I am searching for the thickness of a film with (110) faces that brings the surface energy of InN (zinc blende) to 1.239 J/m², within 0.010 J/m². Each run is a PBEsol calculation in Quantum ESPRESSO. I can only run the calculations at 3.5, 7, 10.6 and 14.1 Å.

First setting tried: 10.6 Å. Result: 1.465 J/m². That is too high, and one run does not tell me which way to go, so I made a second run at 14.1 Å. It gives 1.466 J/m². The last step went the wrong way, so I went to 7 Å, on the other side. It gives 1.451 J/m². The last step went the right way but not far enough, so I went further, to 3.5 Å. It gives 1.239 J/m². That meets the target: 3.5 Å gives 1.239 J/m², after four runs in total.